PBEsol calculations in VASP 6.6.1 are used to find the biaxial strain in the (11-20) plane at which the density of HfZn2SnO6 (R3) equals 7.51 g/cm³ to within 0.01 g/cm³. Runs are available at -0.8, 0, +0.8 and +1.6 % and at no other settings.

At 0 %, the starting point, the calculation yields 7.65 g/cm³.
The value obtained so far is too high. Since stretching a crystal usually lowers its density, the next run uses +0.8 %, which gives 7.58 g/cm³.
A straight line through the last two runs reaches the target at about +1.60 %. The nearest available setting is +1.6 %, which gives 7.51 g/cm³.
The result is close enough to the target of 7.51 g/cm³, and no further runs are needed.